GaSb (wurtzite): minimum direct gap as a function of thickness of a film with (10-10) faces

A search was made for the thickness of a film with (10-10) faces that brought the minimum direct gap of GaSb (wurtzite) to 1.4 eV, within 0.1 eV, using calculations with PBE in GPAW. No settings other than 3.8, 7.6, 11.4 and 15.2 Å could be used for the runs.

At 11.4 Å, the initial calculation yielded 0.6 eV. The value was below the target. To establish the direction of change, a second run was made at 3.8 Å, and it gave 1.5 eV. As this was within the tolerance, the search stopped at that point.